**Which shear strain between [001] and [010] gives the wanted minimum direct gap for AlGaIn4P6 (Cm)**

Target: a minimum direct gap of 0.882 eV for AlGaIn4P6 (Cm), within 0.004 eV. The setting to vary is the shear strain between [001] and [010]. All runs use PBEsol in the unnamed plane-wave code. Settings are fixed in advance. They are 0, +1.12, +2.25 and +3.38 %, and runs are possible at these only.

The search starts at 0 %. The result is 0.963 eV. The first run used the setting at one end of the range. Its value was too high. Only settings on one side remain. The next run uses +1.12 %. It gives 0.937 eV. A linear estimate from the last two runs points to about +3.5 %. The closest setting that can be used is +3.38 %. The result there is 0.881 eV. This lies within the tolerance. The search took three runs.